The question is at which biaxial strain in its plane the band gap of MoS2 (single layer) reaches 1.35 eV, within 0.04 eV. I answer it with r2SCAN calculations in GPAW. My calculations are restricted to the settings -1.2, 0, +1.2 and +2.4 %, so I cannot evaluate any value in between.

I begin with a run at +2.4 % and obtain 1.12 eV. I began at the extreme setting of the range. That result fell short of the target, which leaves only the settings on one side. With 0 % I get 1.67 eV. From a straight line through the last two results, I expect the target near +1.4 %. At +1.2 %, the nearest setting I can use, the result is 1.38 eV. This is within the tolerance, so I stop here.